**Finding the strain along [100] under uniaxial stress that gives NbMnP (Pnma) a chosen maximum atomic spin moment**

The strain along [100] under uniaxial stress is adjusted until the maximum atomic spin moment of NbMnP (Pnma) lies within 0.005 μB of 0.987 μB. Each run uses PBEsol as implemented in VASP. Each calculation must use one of the settings -1, -0.5, 0, +0.5 and +1 %. Settings outside this list are not available.

A first calculation is made at 0 %. It yields 0.946 μB. Since the value is too low and one run gives no direction, the next run is at +0.5 %. It yields 0.965 μB. The last two runs suggest, by a linear estimate, a setting of about +1.08 %. The closest available one is +1 %. It gives 0.987 μB. The result meets the target of 0.987 μB within the tolerance. No further run is needed, and the search ends after three runs.

All runs are collected in the following table. They appear in the order in which they were carried out.

```
strain (%)  max. spin moment of an atom (μB)
0                                      0.946
0.5                                    0.965
1                                      0.987
```